We looked among 9 films with (101) faces that contain iron for one whose surface energy came to 3.2 J/m², within 0.1 J/m², calculating one candidate after another with PBEsol in the unnamed code. For each candidate, the mean nearest-neighbour distance was known from previous calculations. These values are collected in the following table.

| candidate | crystal structure | film | mean nearest-neighbour distance (Å) |
|---|---|---|---|
| Al3Fe4(101) | I4/mmm | 8.7 Å | 2.42 |
| Fe2B(101) | I4/mcm | 8.0 Å | 2.06 |
| EuFe2As2(101) | I4/mmm | 11.0 Å | 2.41 |
| Zr2Fe(101) | I4/mcm | 4.2 Å | 2.42 |
| FeBi2(101) | I4/mcm | 8.7 Å | 2.62 |
| KFe2As2(101) | I4/mmm | 3.6 Å | 2.50 |
| FeNi(101) | P4/mmm | 10.1 Å | 2.45 |
| RbFe2Bi2(101) | I4/mmm | 7.0 Å | 2.71 |
| V2AlFe3(101) | P4/mmm | 10.8 Å | 2.35 |

Previous calculations on films with (101) faces that contain iron had shown a tendency for the surface energy to be lower when the mean nearest-neighbour distance was larger. That tendency guided which candidate came next.

First came Zr2Fe(101), and its surface energy turned out to be 1.9 J/m². The value was too low, pointing to a smaller mean nearest-neighbour distance. The next candidate, Fe2B(101) with 2.06 Å, gave 3.2 J/m². This crystal met the target, and the search ended there.